Goal: find the pressure at which WCS (C2/m) has a lattice parameter b of 3.052 Å, within 0.002 Å. We use PET-MAD-S 1.6 calculations in UPET. Values are available at 0, 2.5, 5, 7.5 and 10 GPa. Other settings have no entries.

We start at 0 GPa. This gives 3.072 Å. So far the result is too high. We know that pressure usually shortens the lattice parameters. This points to 5 GPa, which gives 3.053 Å. The target is met within the tolerance. The search ends after two runs.